Which of the crystals of space group R-3c has the wanted density

A density of 9.478 g/cm³, within 0.200 g/cm³, is sought among 14 crystals of space group R-3c. The density of each candidate is obtained separately from an r2SCAN calculation in VASP. Already known for all of them, the mean atomic mass is shown in the following table.

```
candidate  mean atomic mass (u)
LiBiSe3                      91
Fe3C                         45
SrSnO3                       51
SeO3                         32
LaAgO3                       59
LaAuO3                       77
GaF3                         32
Bi2O3                        93
TlBO3                        53
GaBO3                        26
NiCO3                        24
CdCS3                        44
AlGaO3                       29
Al                           27
```

Earlier results for crystals of space group R-3c show that those with a higher mean atomic mass mostly have a higher density, and this guides the choice of candidates.

The search opens with LaAuO3, for which the result is 9.169 g/cm³. The value is too low, which points to a higher mean atomic mass. The next choice, LiBiSe3 at 91 u, yields 5.892 g/cm³. For LiBiSe3 the result departed from the target against expectation, showing that the mean atomic mass is only part of the picture. The search carries on from here. To bring the result up, a crystal with a higher mean atomic mass is needed, and Bi2O3, with a mean atomic mass of 93 u, gives 9.579 g/cm³. With this the result falls inside the tolerance, which identifies the crystal that was looked for.